### How to set the biaxial strain in the (100) plane so that Pt4SiGe3 (Pm) reaches a chosen in-plane stress

At what biaxial strain in the (100) plane does Pt4SiGe3 (Pm) reach an in-plane stress of 2.3 GPa, to within 0.4 GPa? Calculations with r2SCAN in VASP 6.6.1 can settle this. For this one, runs can be done at -2, -1, +1 and +2 % and nowhere in between.

The first run, at -2 %, gives -4.7 GPa. At this point the result is too low. The physics helps here: more stretching needs more tensile stress. So -1 % is the sensible next step, and it returns -2.3 GPa.

From the last two results, a straight line hits the target at roughly +0.9 %. The nearest setting, +1 %, gives 2.2 GPa. +1 % is the answer, with 2.2 GPa, reached in three runs.

All of the runs discussed so far, in the sequence they were performed:

\begin{tabular}{lr}
\hline
strain (\%) & in-plane stress (GPa) \\
\hline
-2 & -4.7 \\
-1 & -2.3 \\
1 & 2.2 \\
\hline
\end{tabular}